For K (bcc), the pressure is varied until the Fermi velocity comes within 0.07 ×10⁵ m/s of 8.45 ×10⁵ m/s, with each setting calculated in Quantum ESPRESSO 7.5 at the PBE level. Only the settings 0, 2, 4 and 6 GPa are available for runs.

A first calculation at 6 GPa yields 7.16 ×10⁵ m/s. With the first run made at a limit of the range and its value too low, settings on only one side are left for consideration. 4 GPa is selected next. The result is 7.74 ×10⁵ m/s. The last two runs are joined by a straight line, which meets the target at roughly 1.6 GPa. A run at 2 GPa, the nearest available setting, yields 8.24 ×10⁵ m/s. The last step went in the right direction but not far enough, so the next run is made further on, at 0 GPa. It gives 8.47 ×10⁵ m/s. The search therefore ends, the target of 8.45 ×10⁵ m/s having been reached within the tolerance after four runs. The setting at which exactly 8.45 ×10⁵ m/s would be reached is estimated at about 0.17 GPa by interpolating between the runs.